Crystals of space group Pnma that contain oxygen: locating a crystal with a chosen density

We search 12 crystals of space group Pnma that contain oxygen for a density of 6.3 g/cm³. The tolerance is 0.2 g/cm³. Candidates are calculated one after the other with PBEsol in VASP. For each candidate, the known mean atomic mass is given below.

| candidate | mean atomic mass (u) |
|---|---|
| CdCO3 | 34.5 |
| SrRuO3 | 47.3 |
| SrGaBO4 | 33.2 |
| Li3VO4 | 17.0 |
| Li2HIO | 31.6 |
| YScO3 | 36.4 |
| LiFeSbO4 | 35.5 |
| YGaO3 | 41.3 |
| ScHO2 | 19.5 |
| KClO3 | 24.5 |
| LaGaO3 | 51.3 |
| SrCO3 | 29.5 |

Among crystals of space group Pnma that contain oxygen, those with a higher mean atomic mass mostly have a higher density, according to earlier results. The search uses this trend.

For SrRuO3, the first candidate, the density is 6.6 g/cm³.

Since the value is too high, we try YGaO3. Its mean atomic mass of 41.3 u is lower. The result is 6.3 g/cm³.

This crystal is the one sought, and the search stops.